Among 8 crystals that contain gold, the one with a Fermi velocity of 5.5 ×10⁵ m/s is to be found, to within 0.2 ×10⁵ m/s. The candidates are calculated one at a time in Quantum ESPRESSO 7.5 with r2SCAN. A different method, PBEsol, had been used to relax the crystal structures before these calculations were made. For all candidates, the mean atomic mass is known in advance. It is given in the table below.

| candidate | mean atomic mass (u) |
|---|---|
| ScAlCdAu (F-43m) | 95.33 |
| AgAuO2 (P-3m1) | 84.21 |
| AgAuPt2 (Pmm2) | 173.75 |
| ZnAu3 (Cu3Au type) | 164.07 |
| AuPd (R-3m) | 151.69 |
| CuAuO2 (P-3m1) | 73.13 |
| BaMnAu2 (P4/mmm) | 146.55 |
| Ni2AgAu (Pmm2) | 105.56 |

From earlier results it is known that, for crystals that contain gold, the Fermi velocity is mostly higher when the mean atomic mass is higher. This rule, which is limited to crystals that contain gold, is followed here. The search is started with CuAuO2. Its Fermi velocity comes out as 2.2 ×10⁵ m/s. A higher mean atomic mass should bring the value up, so Ni2AgAu is chosen, with 105.56 u. Its result is 2.7 ×10⁵ m/s. The result lies below the target. For this reason BaMnAu2 is taken next, as its mean atomic mass is higher (146.55 u). A value of 5.1 ×10⁵ m/s is obtained. From the last two results, a straight line suggests a mean atomic mass of about 153.38 u. The candidate closest to this is AuPd, with 151.69 u, and a value of 5.5 ×10⁵ m/s is found. Since the result is close enough to the target, 5.5 ×10⁵ m/s, this crystal is taken as the answer.